### Effective hole mass among crystals with the zinc-blende structure

The question here is which of 8 crystals with the zinc-blende structure reaches an effective hole mass of 0.217 mₑ, give or take 0.005 mₑ. We calculated the effective hole mass one candidate at a time, using SCAN in VASP. For each candidate, the minimum direct gap is known from previous calculations:

| candidate | minimum direct gap (eV) |
|---|---|
| SiC | 5.1 |
| GaAs | 0.7 |
| AlSb | 1.8 |
| InP | 1.0 |
| BAs | 3.6 |
| GaP | 2.2 |
| AlAs | 2.5 |
| ZnSe | 1.8 |

Our choice was guided by earlier results for crystals with the zinc-blende structure, where those with a larger minimum direct gap mostly also have a larger effective hole mass. We started with SiC, which gives 0.474 mₑ. The result is too high. AlSb, with a minimum direct gap of 1.8 eV, is a candidate with a smaller minimum direct gap, and it gives 0.188 mₑ. A linear estimate based on the last two results gives a minimum direct gap of about 2.1 eV. Of the remaining crystals, GaP is closest at 2.2 eV, and its result is 0.218 mₑ. This crystal fits the target of 0.217 mₑ, and the search ends after three runs.